## Finding the biaxial strain in its plane that gives ReMoS4 (single layer) a chosen film height

We look for the biaxial strain in its plane at which ReMoS4 (single layer) has a film height of 3.003 Å, within 0.006 Å, using PET-MAD-S 1.6 in UPET 0.3.1. Keep in mind that runs can be done only at 0, +1.5, +3 and +4.5 %.

Starting at 0 %, we get 3.061 Å. Starting from an extreme setting gave a value that is too high. That leaves settings on one side only, and the next run, with +3 %, gives 2.990 Å. The runs at 0 % and +3 % bracket the target. A run at +1.5 %, between the two, gives 3.022 Å. There is no setting that works here. The target of 3.003 Å falls between the results for +1.5 % and +3 %, two neighbouring settings, and both miss it by more than the tolerance. +3 % is nearer, at 2.990 Å. A straight-line estimate gives about +2.4 %.